Which of these 13 films that contain aluminium has a work function of 4.49 eV, within 0.05 eV? The work function is calculated with PBEsol in Quantum ESPRESSO, one candidate at a time.

For each candidate, the mean nearest-neighbour distance is known from earlier calculations:

```
candidate        crystal structure                     film  mean nearest-neighbour distance (Å)
Al3Co(11-20)                  R-3m                    4.2 Å                                2.463
AlRe2B2(110)                  Cmmm                   11.7 Å                                2.083
MgAl2(0001)              CdI2 type                    7.2 Å                                2.960
Mn2ZnAl(110)                P4/mmm                    7.7 Å                                2.559
AlPt3(111)              Cu3Au type                    8.9 Å                                2.684
MgSc5Al3(10-10)                  –  13 Å, Mg at the surface                                2.854
SrAl2(11-20)                P6/mmm                    9.3 Å                                2.886
Ti4AlSi3(001)                    –  10 Å, Al at the surface                                2.483
Sr2AlPd2(100)                 Fdd2                   10.2 Å                                2.714
HfAlPd(110)           half-Heusler                   10.9 Å                                2.586
Al2PN(11-20)                  R-3m                    4.7 Å                                2.084
Al4NiRu(11-20)                R-3m                    8.1 Å                                2.416
Al3Ni2(001)                      –  10 Å, Ni at the surface                                2.469
```

Earlier results for films that contain aluminium show that those with a larger mean nearest-neighbour distance mostly have a smaller work function, which helps guide the choice.

Starting with Al3Ni2(001), the calculation gives 4.56 eV. Since the result is above the target, a crystal with a larger mean nearest-neighbour distance comes next. Mn2ZnAl(110), at 2.559 Å, gives 4.46 eV. That matches 4.49 eV within the tolerance, so this crystal is the one sought, found after two runs.